This part records a search among 13 crystals of space group Cm for a band gap of 0.735 eV, within 0.090 eV. Each candidate was calculated on its own with PW91 in SIESTA 5.4.2. I took the crystal structures as relaxed with PBEsol and did not relax them again. For all candidates the mean atomic mass was known beforehand, as listed here.

```
candidate	mean atomic mass (u)
Sc2Al3In2N7	35.6
Al2GaIn2As5	72.8
Sc2TiSiO7	25.3
Y2ScGaN4	43.6
Al3GaIn2P6	47.2
Al5Ni2Cu3	44.3
SiSn2C3	50.3
NiCu4Ag3	79.6
Ga2In2As3P	78.1
GaB2PN2	25.1
Sc2Al3Ga2N7	29.2
Na2Ag2Sb4Se7S	83.4
Ga2In2Sb3As	101.2
```

Earlier results show that, among crystals of space group Cm, a higher mean atomic mass mostly goes with a smaller band gap. This guided which candidate I tried next.

1. I calculated SiSn2C3 first. The result was 0.000 eV.
2. The value lies below the target, so I went on to Sc2Al3In2N7, whose mean atomic mass is lower (35.6 u). It gave 2.302 eV.
3. A straight line through the last two results puts the target at a mean atomic mass of about 45.6 u. Of the candidates left, Al5Ni2Cu3 comes nearest with 44.3 u, and it gave 0.000 eV.
4. Following a straight line through the last two results leads to a mean atomic mass of about 41.5 u. I ran Y2ScGaN4, the nearest remaining candidate at 43.6 u, and obtained 0.736 eV.

Since this result is within the tolerance, I stopped here. This is the crystal the search was for.